Among 10 crystals that contain silicon, we look for one with a mean nearest-neighbour distance of 2.5608 Å, within 0.0200 Å. We calculate candidates one by one with r2SCAN in VASP 6.6.1.

For each candidate, the table gives the known mean atomic mass.

```
candidate    structure  mean atomic mass (u)
Si5Ge4Sn3C4       P3m1                  52.2
ZrTa3Si3Ge          Pm                  98.9
HfSiO4          I4_1/a                  45.1
NbSi2           P6_422                  49.7
Ta2SiGe         Pmc2_1                 115.7
TiMoSiC3          P3m1                  34.7
CoNi2Pt3Si3       P3m1                  94.0
BaAlSi           P-6m2                  64.1
Pt2SiGe           Pmma                 122.7
Si3GeSnC3           Cm                  39.0
```

Earlier results on crystals that contain silicon point to a trend: where the mean atomic mass is higher, the mean nearest-neighbour distance is mostly larger. This trend guides the choice. Our first choice, Si3GeSnC3, yields 1.9831 Å. We need a higher value, so we choose CoNi2Pt3Si3, with a higher mean atomic mass of 94.0 u. Its result is 2.3089 Å. The result falls short, so we pick Ta2SiGe, whose mean atomic mass is higher at 115.7 u. We obtain 2.5623 Å. This is the crystal we are looking for, so the search stops here.